To find the biaxial strain in the (010) plane that brings the volume per atom of CuAg2Sn (P2_1/m) to 17.578 Å³ within 0.020 Å³, a series of MACE-MPA-0 calculations was run in MACE 0.3.16. Calculations are, however, available only at -2.25, -1.5, -0.75 and 0 %, so the answer must be drawn from these settings alone.

The first run, at 0 %, gives 17.820 Å³. It is known that stretching a crystal usually gives it more volume. As the result obtained so far is too high, the search moves accordingly to -1.5 %, where the value is 17.590 Å³. This agrees with the target of 17.578 Å³ to within the tolerance, and the search ends after two runs.